Calculations with MACE-MPA-0 in MACE are carried out on 10 crystals that contain cadmium, one at a time, to find one with a maximum zone-centre phonon frequency without LO shift of 461 cm⁻¹, within 20 cm⁻¹. The bulk modulus of each candidate is known from earlier calculations and is listed below.

| candidate | bulk modulus (GPa) |
|---|---|
| GaCd4AgO6 (P2/m) | 94 |
| Na2CdSiO4 (C222_1) | 64 |
| Nb2Cd3Bi4 (P-43m) | 47 |
| ZnCdO2 (P4/mmm) | 146 |
| Ba2CdHgO4 (Pmn2_1) | 54 |
| CdSnS3 (R-3) | 62 |
| CdPb2Se3 (P-3m1) | 48 |
| Ca3Cd8 (Im-3m) | 38 |
| ZnCdHgTe3 (Cm) | 37 |
| Mg2Zn2CdO5 (Imm2) | 110 |

Previous calculations on crystals that contain cadmium show a tendency for the maximum zone-centre phonon frequency without LO shift to be higher when the bulk modulus is higher. This tendency informs the choice of the next candidate. The search begins with CdSnS3. Its maximum zone-centre phonon frequency without LO shift is calculated to be 312 cm⁻¹. Being below the target, this result points to a crystal with a higher bulk modulus. GaCd4AgO6, whose bulk modulus is 94 GPa, gives 455 cm⁻¹. With this result the search is complete after two runs. The crystal matches 461 cm⁻¹ within the tolerance.